The question addressed is which biaxial strain in the (0001) plane brings the volume per atom of Ti4C3N (R-3m) to 9.42 Å³, within 0.03 Å³. Answers are obtained from PBEsol calculations carried out in VASP 6.6.1. Calculations are available only at the following settings: -2.4, -1.2, 0, +1.2 and +2.4 %.

Starting at 0 %, one obtains 9.76 Å³.

So far the value is too high. It is known that stretching a crystal usually gives it more volume. The search therefore moves to -2.4 %, and the result is 9.41 Å³.

The result lies within the tolerance, so the search is concluded.

An interpolation between runs places the exact value of 9.42 Å³ at approximately -2.33 %.